## Search over thickness of a film with (11-20) faces for a target minimum direct gap in InCdSbS (R3m)

Goal: find the thickness of a film with (11-20) faces at which InCdSbS (R3m) has a minimum direct gap of 1.799 eV within 0.050 eV, using LDA calculations in VASP. All crystal structures had been relaxed with r2SCAN before these calculations. Sampling is restricted to 4.4, 6.6, 8.8 and 11 Å, with nothing in between.

The search begins at 11 Å, with a result of 0.736 eV. With the first run at a limit of the range and its value too low, the remaining choices all lie on one side. The run at 8.8 Å yields 1.064 eV. Moving further in the same direction, a run at 6.6 Å yields 1.069 eV. Not yet far enough. At 4.4 Å, further along, the value is 1.805 eV. This falls within the tolerance, so the search for 1.799 eV ends with four runs.